Target: a band gap of 0.452 eV (within 0.010 eV) for NaBrF (I4/mmm). The pressure is varied and each setting is calculated with LDA in VASP. The answer is limited to the computed settings, which are 0, 1.5, 3 and 4.5 GPa.

First run: 0 GPa, giving 0.526 eV.
A value above the target at the end of the range leaves only one direction open. The run with 1.5 GPa comes next and gives 0.447 eV.
The result meets the target of 0.452 eV within the tolerance. The search is complete.